Goal: find one of 12 crystals that contain tin with a maximum zone-centre phonon frequency without LO shift of 472.28 cm⁻¹, within 20.00 cm⁻¹. Candidates are calculated one by one with PET-OMAD-S in UPET 0.3.1. Below is the mean nearest-neighbour distance for each candidate. These values come from earlier calculations.

| candidate | structure | mean nearest-neighbour distance (Å) |
|---|---|---|
| ZnSnAsP | Cc | 2.4211 |
| Sc2ZnSnN4 | Pm | 2.0492 |
| Si2Sn3C3 | Amm2 | 1.9831 |
| Sn5Sb | Cm | 3.0191 |
| Nb3Ge2SnC2 | P3m1 | 2.2503 |
| TaGe2Sn | P3m1 | 2.5429 |
| GeSnSbCl | Amm2 | 2.9000 |
| Si4Ge2SnC3 | P3m1 | 2.0095 |
| NaGaSnS4 | I-4 | 2.3706 |
| Si2SnC | Pmm2 | 2.1126 |
| Cs2HgSnTe4 | I-42m | 3.0358 |
| CuAu2Sn3 | R-3c | 2.6837 |

Earlier results for crystals that contain tin show that those with a larger mean nearest-neighbour distance mostly have a lower maximum zone-centre phonon frequency without LO shift. This guides the choice.

Candidate 1 is Si4Ge2SnC3, with a result of 763.88 cm⁻¹. This is too high. So a crystal with a larger mean nearest-neighbour distance is next: ZnSnAsP, with 2.4211 Å. It gives 329.46 cm⁻¹. A straight line through the last two results puts the target at a mean nearest-neighbour distance of about 2.2858 Å. Among those left, Nb3Ge2SnC2 comes nearest (2.2503 Å). It gives 663.50 cm⁻¹. The last two results give a linear estimate: a mean nearest-neighbour distance of about 2.3481 Å. Of the candidates left, NaGaSnS4 is closest, at 2.3706 Å. It gives 359.01 cm⁻¹. The search ends without a match. Based on the results so far and the search rule, the wanted crystal should have a mean nearest-neighbour distance between 2.2503 Å and 2.3706 Å. No untried candidate has a mean nearest-neighbour distance in that range. The closest result was for NaGaSnS4, with 359.01 cm⁻¹.